## Finding the strain along [001] under uniaxial stress at which NaCrO2 (C2/m) reaches a chosen mean nearest-neighbour distance

For NaCrO2 (C2/m), we look for the strain along [001] under uniaxial stress that brings the mean nearest-neighbour distance to 2.0887 Å, allowing a tolerance of 0.0004 Å. Each run is a calculation with PBEsol in VASP 6.6.1. We should keep in mind that runs can only be made at the following settings: -1.5, 0, +1.5 and +3 %.

A first run at 0 % yields 2.0838 Å.

The value so far is too low. Since stretching a crystal usually moves its atoms apart, the next setting should lie on the side this indicates, and so we take +3 %, which gives 2.0898 Å.

With the target between the values at 0 % and +3 %, we choose +1.5 %, which sits between them, and get 2.0889 Å.

With this the target of 2.0887 Å is reached within the tolerance, and the search ends after three runs.

If we interpolate between the runs, the value of exactly 2.0887 Å falls near +1.44 %.